The goal is a volume per atom of 10.023 Å³ for CdH2O2 (P-3m1), with a tolerance of 0.010 Å³. We vary the biaxial strain in the (0001) plane and calculate each case with PBE+D3(BJ) in GPAW. Not every setting can be computed. The runs are limited to -1, -0.5, 0, +0.5 and +1 %.

The search begins at 0 %, and this run gives 9.970 Å³. Here the result is too low. Since stretching a crystal usually gives it more volume, we can tell where to look rather than guess. The next run uses +0.5 %, and it yields 10.028 Å³. This is within the tolerance of the target, so the search ends after two runs. The runs can also be interpolated. This gives about +0.457 % as the setting for exactly 10.023 Å³.